At which biaxial strain in the (0001) plane does the effective hole mass of Ga4SeS3 (P3m1) come to 0.363 mₑ, within 0.004 mₑ? We determine this with PBE+D3(BJ) in SIESTA. Calculations are possible at -1.6, -0.8, 0, +0.8 and +1.6 % and at no intermediate or further settings.

We start at 0 % and obtain 0.349 mₑ. The value is too low. With only one run we cannot tell the direction, so we try +0.8 % as well and obtain 0.332 mₑ. Drawing a straight line through the last two results, we expect the target at about −0.66 %. The nearest setting, −0.8 %, yields 0.362 mₑ. With this value inside the tolerance, no further run is needed.